**Selection by electron affinity among films with (010) faces**

Among 9 films with (010) faces, the one with an electron affinity of 4.5 eV, within 0.1 eV, is sought. Candidates are calculated one after another with PBEsol, using VASP.

The candidates and their band gaps, taken from earlier calculations, are as follows.

```
candidate         crystal structure    film  band gap (eV)
MgZn2CdS4(010)                   Cm   3.9 Å           2.98
AlGa3As2P2(010)                  Cm   9.8 Å           0.77
KSeCN(010)                     Pbcm  13.4 Å           3.62
Ga3AsPN(010)                     Cm   5.5 Å           0.63
Ga2In3As2P3(010)               Imm2   8.2 Å           0.84
Si3GeC(010)                      Cm   3.5 Å           0.83
ZrHfO4(010)                      Pc  15.7 Å           3.72
Cs2RbKS6(010)                    Cm   7.6 Å           1.67
SiGeO4(010)                      Pc  10.2 Å           3.57
```

Previous results for films with (010) faces show band gap and electron affinity varying in opposite directions in most cases, those with a larger band gap having a smaller electron affinity. This was used to direct the search. Starting with MgZn2CdS4(010), the calculated value is 3.4 eV. This result is too low, so a crystal with a smaller band gap is taken next: Cs2RbKS6(010), with 1.67 eV. It gives 2.7 eV. For Cs2RbKS6(010), the value departs from the target against the expected trend. This shows that other factors besides the band gap play a part. The search continues. To raise the result, a candidate with a smaller band gap is selected: Ga3AsPN(010) (0.63 eV), giving 4.7 eV. A straight line through the last two results puts the target at a band gap of about 0.73 eV. Of the remaining candidates, AlGa3As2P2(010) comes nearest, with 0.77 eV, and gives 4.5 eV. As the result lies within the tolerance, the search ended with this crystal.